**Finding a crystal with a given effective electron mass among crystals of space group R-3m**

The aim was to find, among 10 crystals of space group R-3m, one whose effective electron mass is 0.511 mₑ to within 0.010 mₑ, calculating candidates one after another with LDA in SIESTA 5.4.2. We took structures that had already been relaxed with r2SCAN.

The band gap of every candidate is available from earlier calculations and is collected here.

| candidate | band gap (eV) |
|---|---|
| TiSn3S8 | 0.39 |
| MgPb3S4 | 0.31 |
| KBiO2 | 0.84 |
| LiBiO2 | 1.11 |
| Ga4I7 | 0.63 |
| BaSrHfSnO6 | 2.76 |
| Ga4Cl7 | 2.83 |
| NaBiO2 | 0.91 |
| Ga4Br7 | 1.93 |
| RbBiO2 | 0.72 |

The choice is guided by earlier results for crystals of space group R-3m, in which a larger band gap mostly came with a larger effective electron mass.

For RbBiO2, the first candidate, the effective electron mass is 0.326 mₑ. The result is under the target, so the next choice was Ga4Br7, with its larger band gap of 1.93 eV. It gives 0.509 mₑ. This is within the tolerance, so the crystal sought has been found after two runs.